# Finding a target change in volume per atom among point defects in crystals that contain selenium

You wanted to know which of the 12 point defects in crystals that contain selenium has a change in volume per atom of -1.366 %, within 0.200 %. Since the change in volume per atom has to be calculated for one candidate at a time, I ran them one after another with PBE+D3(BJ) in GPAW.

For each candidate, the distance to the site's neighbours is known from earlier calculations. Here they are:

| candidate | crystal structure | defect | mean distance to neighbours (Å) |
|---|---|---|---|
| BiSe | P-3m1 | S-doped, cell of 36 atoms | 2.78 |
| ZrTiSe2S2 | P-3m1 | 12.5% P | 2.44 |
| W2Mo2Se3S5 | P3m1 | Sb-doped, cell of 36 atoms | 2.73 |
| WMoSe4 | P-3m1 | 16.7% Bi | 2.80 |
| W2Mo2Te3Se5 | P3m1 | Nb-doped, cell of 36 atoms | 2.65 |
| WMoTe2Se2 | P3m1 | As-doped, cell of 24 atoms | 2.58 |
| GaIn3TeSe3 | P3m1 | 16.7% Si | 2.50 |
| SnSe2 | CdI2 type | I-doped, cell of 27 atoms | 3.03 |
| Nb2Se3S | P3m1 | As-doped, cell of 24 atoms | 2.56 |
| Mo2Se3S | Pmn2_1 | Cl-doped, cell of 24 atoms | 2.50 |
| TaNbSeS3 | P3m1 | Al-doped, cell of 24 atoms | 2.47 |
| Ga2TeSe | Cm | I-doped, cell of 36 atoms | 2.85 |

In earlier results for point defects in crystals that contain selenium, the ones with a larger distance to the site's neighbours mostly have a larger change in volume per atom too, so I picked candidates with that in mind.

My first choice was Cl-doped Mo2Se3S, and its change in volume per atom turned out to be -0.881 %.

Since the result was above the target, I moved to ZrTiSe2S2 with 12.5% P, with a smaller distance to the site's neighbours of 2.44 Å, and got -1.453 %.

This is therefore the crystal the search was meant to find, reached after two runs.